SIESTA calculations with vdW-DF-cx guide the search. The target is a volume per atom of 10.38 Å³ for NbN (NiAs type), within 0.03 Å³. We vary the pressure. Only a fixed set of settings is available: 0, 5, 10, 15 and 20 GPa.

The first run, at 0 GPa, gives 10.59 Å³. Physics points the way here: pressure lowers the volume per atom. With the value too high, we pick 10 GPa. The result is 10.29 Å³. A straight line through the last two runs reaches the target at about 7.0 GPa. The nearest available setting is 5 GPa. It gives 10.43 Å³. The search ends without a match. Results for 5 GPa and 10 GPa bracket the target of 10.38 Å³, but both miss the tolerance. We report 5 GPa as the closest, at 10.43 Å³. Linear interpolation puts the target near 6.8 GPa.

The table below gives the runs in the sequence they were made.

| pressure (GPa) | volume per atom (Å³) |
|---|---|
| 0 | 10.59 |
| 10 | 10.29 |
| 5 | 10.43 |